### The formation energy of crystals that contain molybdenum: selection of a crystal with the wanted value

Which of 13 crystals that contain molybdenum has a formation energy of -0.4693 eV/atom, within 0.0200 eV/atom? Candidates are calculated one after another with rev-vdW-DF2 in VASP 6.6.1. For each candidate, the volume per atom from previous calculations is shown in the table below.

```
candidate    structure  volume per atom (Å³)
MoTe2         P6_3/mmc                  25.3
Mo3SnTe6Se2         Cm                  25.9
V3MoTe2Se6          Pm                  21.4
NbMoSnSe6         P3m1                  22.6
WMoSe6            Amm2                  24.5
MoSn2Se3S3        P3m1                  22.6
W3MoTe2SeS5         Pm                  20.4
MoTeSe           P-6m2                  22.8
WMo3Te2Se6        P3m1                  21.7
WMoTe2S2            Cm                  22.2
ZrMoSe4           P2/m                  22.0
Mo4Te2Se3S3         Pm                  20.8
MoN            WC type                  10.1
```

In choosing among the candidates, use is made of the observation that, for crystals that contain molybdenum, a larger volume per atom mostly goes with a higher formation energy.

1. A formation energy of -0.4415 eV/atom is obtained for MoTeSe, the first candidate.
2. The result is too high. WMoTe2S2, whose volume per atom is smaller at 22.2 Å³, follows and gives -0.5455 eV/atom.
3. Too low. A larger volume per atom is chosen next, that of NbMoSnSe6 (22.6 Å³), which yields -0.4663 eV/atom.

With three runs made in total, this crystal is identified as the one sought.